The task was to find the strain along [100] under uniaxial stress that brought the volume per atom of ZnSeO3 (Pbca) to 13.601 Å³, within 0.008 Å³. Calculations were done with PBEsol in VASP 6.6.1. Only the settings 0, +0.75, +1.5 and +2.25 % were accessible to the calculations.

We started at 0 %, which gave 13.444 Å³. +0.75 % came next and gave 13.498 Å³. It was chosen because the value had been too low and stretching a crystal usually gives it more volume. Following a straight line through the previous two runs to about +2.18 %, we ran at the nearest setting, +2.25 %, and obtained 13.604 Å³. This was within the tolerance, and the search ended after three runs.